### Locating a crystal of a given maximum instantaneous d-shell moment among crystals that contain titanium

The target is a maximum instantaneous d-shell moment of 1.619 μB, within 0.010 μB, among 8 crystals that contain titanium. We evaluate the candidates singly with PBEsol+DMFT in w2dynamics. Before these calculations, we relax the crystal structures with r2SCAN. The DMFT results are for the paramagnetic state at 600 K.

The table below lists the maximum lasting d-shell moment of every candidate from earlier calculations.

| candidate | max. lasting moment of a d shell (μB) |
|---|---|
| TiPtSiGe (Pmn2_1) | 0.1 |
| Ti2N2O (Cmc2_1) | 0.1 |
| Ti5S4 (I4/m) | 0.2 |
| MgTiSe3 (R-3) | 0.0 |
| Ti3Ag (P6_3/mmc) | 0.4 |
| HfTiO (P2/m) | 0.1 |
| TiAl4Cu (I4/mmm) | 0.4 |
| Ti2In (P6_3/mmc) | 0.5 |

Among crystals that contain titanium, a larger maximum lasting d-shell moment mostly goes with a larger maximum instantaneous d-shell moment, according to earlier results. The search uses this to pick the next candidate. Our first calculation, on Ti2In, returns 1.698 μB. Too high. The next candidate, TiAl4Cu, has a smaller maximum lasting d-shell moment (0.4 μB) and yields 1.701 μB. With TiAl4Cu, the value moves away from the target despite the rule of thumb. The maximum lasting d-shell moment is thus not the only factor, and we go on. Since the value lies above the target, we choose a smaller maximum lasting d-shell moment and calculate Ti5S4 (0.2 μB), which gives 1.623 μB. This crystal is the one the search looks for, so it ends here.